Using ABINIT with PBEsol, we locate the pressure at which Ga2TeS (P4/mmm) reaches a mean nearest-neighbour distance of 2.7517 Å to within 0.0020 Å. The available settings are limited to 0, 1, 2 and 4 GPa.

Our starting point is 0 GPa, with a result of 2.7654 Å.

So far the result is too high. From physics, pressure usually brings the atoms closer together. This points to 1 GPa, and the run gives 2.7517 Å. This satisfies the tolerance, and the search concludes.